Goal: a mean nearest-neighbour distance of 2.59 Å, to within 0.02 Å. The candidates are 10 crystals of space group R-3. HSE06+D3 calculations in VASP 6.6.1 are run for one at a time. We already have the mean atomic mass for all candidates:

| candidate | mean atomic mass (u) |
|---|---|
| S | 32.06 |
| GeSbTe3 | 115.44 |
| GeI3 | 113.33 |
| Cu2GeCl6 | 45.82 |
| InGeTe3 | 114.05 |
| SnI3 | 124.85 |
| SiI3 | 102.20 |
| MgPSe3 | 58.44 |
| SiSbTe3 | 106.53 |
| ZrCu2Cl6 | 47.89 |

Earlier results for crystals of space group R-3 show a trend. Those with a higher mean atomic mass mostly have a larger mean nearest-neighbour distance. This guides the choice. The search begins with MgPSe3. It gives 2.29 Å. That is too low. So a crystal with a higher mean atomic mass comes next: SiSbTe3, whose mean atomic mass is 106.53 u. It gives 2.58 Å. The result matches 2.59 Å within the tolerance. The search among the crystals stops here.